# Search among point defects in crystals that contain oxygen for a target change in volume per atom

This page records a search among 8 point defects in crystals that contain oxygen for a change in volume per atom of −1.17 %, within 0.20 %. Each candidate is calculated in turn with r2SCAN+rVV10+SOC in the unnamed code.

For reference, distance to the site's neighbours is listed below for all candidates, taken from calculations made earlier.

| candidate | crystal structure | defect | mean distance to neighbours (Å) |
|---|---|---|---|
| GaAgO2 | R-3m | Pb-doped, cell of 52 atoms | 2.1950 |
| PbO2 | Pa-3 | 6.25% Ge | 1.9359 |
| TiO2 | I4_1/amd | 5.56% Pd | 1.9770 |
| ZnO | zinc blende | 6.25% Pb | 2.3080 |
| SnO | P4/nmm | Pb-doped, cell of 32 atoms | 2.3580 |
| RuO2 | rutile | 25% Cd | 2.1807 |
| NbAlO4 | C2/m | 16.7% Ga | 1.9664 |
| PbO | P6_3mc | Sb-doped, cell of 32 atoms | 2.0704 |

Earlier results for point defects in crystals that contain oxygen show that those with a larger distance to the site's neighbours mostly have a larger change in volume per atom. This was used to guide the choice of candidates. A first calculation for ZnO with 6.25% Pb yields 3.56 %. The result is above the target. Sb-doped PbO, whose distance to the site's neighbours is smaller (2.0704 Å), is calculated next, and −1.23 % is obtained. This crystal matches the target of −1.17 % within the tolerance and is taken as the result of the search.